The aim is to find which of 13 films with (010) faces that contain oxygen has an electron affinity of 1.584 eV within 0.200 eV. Calculations with r2SCAN in VASP 6.6.1 treat the candidates one after the other. For each candidate, the band gap is known from earlier calculations, as the following table shows.

| candidate | crystal structure | film | band gap (eV) |
|---|---|---|---|
| PbO2(010) | Pbcn | 14.8 Å | 0.4 |
| In2O3(010) | Pbcn | 11.1 Å | 0.7 |
| GeSe2O6(010) | P2_1/c | 7.0 Å | 3.8 |
| LaCO(010) | C2/m | 7.9 Å | 3.2 |
| SrSO3(010) | P2_1/m | 7.9 Å | 4.5 |
| ZrGeO4(010) | Cmmm | 13.4 Å | 1.8 |
| HfGeN2O(010) | Cc | 12.3 Å | 2.3 |
| Zn2SnO4(010) | Pbam | 9.7 Å | 2.1 |
| NaNO2(010) | Imm2 | 8.1 Å | 2.1 |
| Sr2FeO3(010) | Immm | 7.6 Å | 0.5 |
| TaAsO(010) | P2_1/c | 5.6 Å | 0.3 |
| NbAlO4(010) | P2_12_12 | 9.9 Å | 2.8 |
| HfGeO4(010) | Cmmm | 9.9 Å | 1.5 |

The choice of candidates follows a trend seen in earlier results for films with (010) faces that contain oxygen. In these, a larger band gap usually comes with a smaller electron affinity.

We start with HfGeO4(010) and obtain an electron affinity of 5.806 eV.

A larger band gap should lower the result, so we calculate SrSO3(010), with 4.5 eV, and find 1.371 eV.

A smaller band gap should raise the result, so we calculate LaCO(010), with 3.2 eV, and find 1.507 eV.

The crystal thus meets the target of 1.584 eV, and no further candidate is needed.